**Which of the films with (11-20) faces that contain tellurium has the required ionisation energy**

This search goes through 9 films with (11-20) faces that contain tellurium one at a time, calculating the ionisation energy with PBE in GPAW 26.7.0, until one reaches 5.46 eV within 0.04 eV.

From earlier calculations, the candidates have the following band gaps:

```
candidate          crystal structure    film  band gap (eV)
Zn4TeSe2S(11-20)                P3m1  10.2 Å           1.59
Al2TeC(11-20)                    R3m   7.3 Å           0.83
CdHgTeSe(11-20)                 P3m1   4.5 Å           1.82
AgInTe2(11-20)                   R3m   9.3 Å           0.56
CdPbTeSe(11-20)                  R3m   6.5 Å           1.62
Be2Cd2TeS3(11-20)               P3m1   3.9 Å           2.74
ZnCdTe2(11-20)                  P3m1   6.7 Å           1.90
Mg3TeSeS(11-20)                 P3m1   4.3 Å           2.99
MgPbTeSe(11-20)                  R3m   8.5 Å           1.59
```

For films with (11-20) faces that contain tellurium, earlier results show that a larger band gap mostly goes with a higher ionisation energy. The choice of candidate follows this.

We began with Mg3TeSeS(11-20), which gives 6.14 eV. The value is too high, so the next candidate, ZnCdTe2(11-20), has a smaller band gap (1.90 eV). It yields 5.48 eV. This crystal matches the target of 5.46 eV, and the search stops.